# Finding the biaxial strain in the (0001) plane that gives WSeS (P-6m2) a chosen band gap

For WSeS (P-6m2), a band gap of 1.13 eV is targeted, with a tolerance of 0.02 eV. The biaxial strain in the (0001) plane is varied, and each setting is calculated with HSE06 in VASP 6.6.1. Each crystal structure had first been relaxed using PBE+D3(BJ). The search is restricted to -1, 0, +1 and +2 %, since runs are possible at these settings alone.

Starting at -1 %, the calculation returns 1.42 eV. The first run was made at an extreme setting. Its result was too high. This left only the settings on one side as candidates. The next choice was 0 %, which gave 1.36 eV. The change was in the right direction but insufficient. The search continues at +1 %, which yields 1.13 eV. The run at +1 % gives 1.13 eV, which meets the target. In total, three runs were needed.

For reference, the following table gathers the runs in their original order.

```
strain (%),band gap (eV)
-1,1.42
0,1.36
1,1.13
```